# Finding the pressure that gives Ti (bcc) a chosen density of states near the Fermi level

For Ti (bcc), we search for the pressure that brings the density of states near the Fermi level to 2.13 states/eV per atom, accepting any result within 0.01 states/eV per atom. All runs use r2SCAN in Quantum ESPRESSO. Before these calculations, all structures were relaxed with a different method, PBE. Runs are available at 0, 1.5, 3 and 6 GPa and at no other settings.

The search opens with a run at 1.5 GPa, which gives 2.17 states/eV per atom. Since the result is above the target and one run gives no direction, we add a run at 3 GPa, which yields 2.13 states/eV per atom. That meets the target: at 3 GPa the result is 2.13 states/eV per atom, found after two runs.